Using UPET 0.3.1 with PET-OMat-S, we calculate the shear modulus of one candidate at a time until one of the 12 crystals that contain titanium comes within 3.0 GPa of 137.6 GPa.

For each candidate, the formation energy is known from previous calculations. We list these values first.

| candidate | formation energy (eV/atom) |
|---|---|
| TiAl (P4/mmm) | −0.41 |
| TiCo2Sn (Heusler) | −0.38 |
| Ti3Pt3Si2Ge (P-62m) | −0.87 |
| Ti4Ni4PtSi2Ge (Pm) | −0.70 |
| Zr2Ti2VN5 (R3m) | −1.59 |
| Ti2Pt2SiGe (P-4m2) | −0.91 |
| TiSn3Te4S4 (R3m) | −0.41 |
| Ti3NbAl6Ni2 (P2/m) | −0.45 |
| Ti2TaPt3Rh6 (Pmm2) | −0.73 |
| Hf3TiMo8 (P-4m2) | −0.12 |
| TiB (I4_1/amd) | −0.81 |
| TiNbSi (P-62m) | −0.69 |

Earlier results for crystals that contain titanium suggest a trend: a higher formation energy usually comes with a lower shear modulus. The choice of candidates follows this trend.

The first candidate is TiNbSi, and its shear modulus comes out as 90.6 GPa. We fell short, so next comes Ti3Pt3Si2Ge, whose formation energy of −0.87 eV/atom is lower. Its result is 63.0 GPa. This is a reminder that formation energy is only a guide. The result for Ti3Pt3Si2Ge went the wrong way, and the search goes on. To bring the result up, we pick a crystal with a lower formation energy, namely Zr2Ti2VN5 at −1.59 eV/atom. The calculation gives 138.9 GPa. This crystal is the one we were looking for, since its result lies within the tolerance of the target.